A crystal with a maximum zone-centre phonon frequency without LO shift of 855.11 cm⁻¹, within a tolerance of 10.00 cm⁻¹, is sought among 9 crystals of space group R-3. Calculations are performed one crystal at a time, with PBEsol in VASP. The following values of volume per atom were taken from earlier calculations on the candidates.

| candidate | volume per atom (Å³) |
|---|---|
| Li2MoGeO6 | 9.495 |
| Mg6WTeO12 | 10.983 |
| LaMg2TaO6 | 12.771 |
| CdSnO3 | 13.062 |
| CdGeO3 | 11.409 |
| La2ZnNiO6 | 11.355 |
| Sr2ScBiO6 | 13.779 |
| CdPbO3 | 14.027 |
| SrSnO3 | 14.695 |

Among crystals of space group R-3, a larger volume per atom has mostly been found together with a lower maximum zone-centre phonon frequency without LO shift in earlier results, and the search is guided accordingly.

LaMg2TaO6 was calculated first and yielded 763.38 cm⁻¹.

Being below the target, the result points to a smaller volume per atom. For CdGeO3 (volume per atom 11.409 Å³), the calculation gave 671.06 cm⁻¹.

The value obtained for CdGeO3 runs counter to the rule of thumb, indicating that the volume per atom is not all that matters. The search is therefore continued. To bring the value up, the next pick had a smaller volume per atom. It was Li2MoGeO6, whose volume per atom was 9.495 Å³, and the result was 858.40 cm⁻¹.

This crystal reproduces 855.11 cm⁻¹ within the tolerance and is therefore the one that was looked for.